Band gap of Li5PS4Cl2 (Amm2) and the strain along [010] under uniaxial stress required for a given value

Which strain along [010] under uniaxial stress gives Li5PS4Cl2 (Amm2) a band gap of 4.727 eV, to a tolerance of 0.006 eV? Runs with G0W0@PBE in VASP 6.6.1 settle the question. All structures used here had first been relaxed with r2SCAN. The available runs are limited to the settings -1.5, -0.75, 0, +0.75 and +1.5 %.

The initial run is made at 0 % and gives 4.693 eV.

This is too low, and a single run cannot show which way to move, so a second run is made at +0.75 %. It gives 4.727 eV. This falls within the tolerance of the target, so the search ends.